## Finding the biaxial strain in the (0001) plane that sets the density of GaInSbN (P3m1)

This search finds the biaxial strain in the (0001) plane for which the density of GaInSbN (P3m1) equals 5.89 g/cm³ within 0.01 g/cm³. Calculations: PET-OMat-S, UPET. The search is limited to -1, -0.5, 0, +0.5 and +1 %. Runs at other settings are not possible.

A first calculation at 0 % returns 5.94 g/cm³. The value so far is too high. Since stretching a crystal usually lowers its density, the next setting is +1 %. It gives 5.85 g/cm³. From the last two runs, a straight line hits the target at roughly +0.56 %. At +0.5 %, the closest setting, the result is 5.89 g/cm³. That is close enough to 5.89 g/cm³. The search stops after three runs.

The table below lists all runs in the order they were made.

```
strain (%),density (g/cm³)
0,5.94
1,5.85
0.5,5.89
```